### Which of the point defects in crystals that contain tungsten has the change in volume per atom we want?

Which of these 11 point defects in crystals that contain tungsten has a change in volume per atom of -0.5 %, within 0.1 %? We calculate the change in volume per atom for one candidate at a time, using MACE-MPA-0+D3(BJ) in MACE. Each candidate's distance to the site's neighbours is known from earlier calculations, as shown in this table:

```
candidate   crystal structure                      defect  mean distance to neighbours (Å)
W2Mo2Se5S3               P3m1   V-doped, cell of 36 atoms                             2.42
WMoSe3S                  P3m1  Cr-doped, cell of 24 atoms                             2.41
WMo3Se2S6                P3m1  Sb-doped, cell of 36 atoms                             2.77
WMoTe2Se2                P3m1  As-doped, cell of 24 atoms                             2.56
W2Mo2SeS7                P3m1  Br-doped, cell of 48 atoms                             2.62
WMoTe2S2                 P3m1   P-doped, cell of 24 atoms                             2.42
WTeS                    P-6m2  Bi-doped, cell of 24 atoms                             2.87
WMo3Se5S3                P3m1  Sb-doped, cell of 36 atoms                             2.73
W2SeS3                   P3m1  Cr-doped, cell of 24 atoms                             2.33
W3MoSe8                  Pmm2   S-doped, cell of 24 atoms                             2.45
W4SeS7                   P3m1  As-doped, cell of 48 atoms                             2.56
```

We can use a trend seen in earlier results for point defects in crystals that contain tungsten. Those with a larger distance to the site's neighbours mostly have a larger change in volume per atom, which tells us where to look.

First we calculate Cr-doped WMoSe3S and get a change in volume per atom of 0.0 %.

Since the result is too high, the next candidate should have a smaller distance to the site's neighbours. We take Cr-doped W2SeS3 (2.33 Å) and get -0.5 %.

That is the crystal we wanted. The search ends here.